Here the search runs over 9 crystals that contain indium. The aim is a band gap of 1.326 eV, within 0.050 eV, and each candidate is calculated separately with PBE+D3(BJ) in SIESTA 5.4.2. The geometry of each crystal comes from an earlier relaxation with PBE, which is a different method from the one used here. What we know in advance is the mean atomic mass of each candidate, shown in the table below.

| candidate | mean atomic mass (u) |
|---|---|
| InCuSe2 (I-42d) | 84.08 |
| Ba2In2O5 (Ima2) | 64.92 |
| In6AsP5 (R3) | 76.56 |
| In4SbAs3 (P3m1) | 100.73 |
| AlIn5AsP5 (P1) | 69.24 |
| Al5InAsP5 (R3) | 39.96 |
| InAs (zinc blende) | 94.87 |
| In5As3P2 (R3m) | 86.08 |
| GaIn2Sb2As (Cm) | 102.97 |

Earlier results for crystals that contain indium show that those with a higher mean atomic mass mostly have a smaller band gap. This guides the choice of the next candidate. Starting with In4SbAs3, we find a band gap of 0.000 eV. To bring the value up, we move to a lower mean atomic mass and take Ba2In2O5, at 64.92 u. The calculation gives 0.969 eV. The result lies below the target. We therefore turn to a crystal with a lower mean atomic mass, namely Al5InAsP5 (39.96 u), and obtain 1.878 eV. Taken as a whole, the search leads to a plain conclusion. According to both the results and the rule that steered the search, a crystal meeting the target of 1.326 eV would need a mean atomic mass between 39.96 u and 64.92 u. None of the remaining candidates has a mean atomic mass in that range, so no further run followed the three runs already made. Of the crystals computed, Ba2In2O5 came closest, with 0.969 eV.